Calculations with PBE, carried out in VASP, were used to determine the biaxial strain in the (010) plane at which the mean nearest-neighbour distance of LiFePd2O4 (C2/m) equals 1.9252 Å within 0.0010 Å. Calculations are available only at the following settings: 0, +1, +2 and +3 %.

The first run, at 0 %, gives 1.9056 Å.
As stretching a crystal usually moves its atoms apart, and the value obtained so far was too low, the search continued with +1 %. The result was 1.9152 Å.
A linear estimate from the last two results places the target near +2.0 %. The closest setting, +2 %, gives 1.9251 Å.
This value lies within the tolerance of the target, and the search stops after three runs.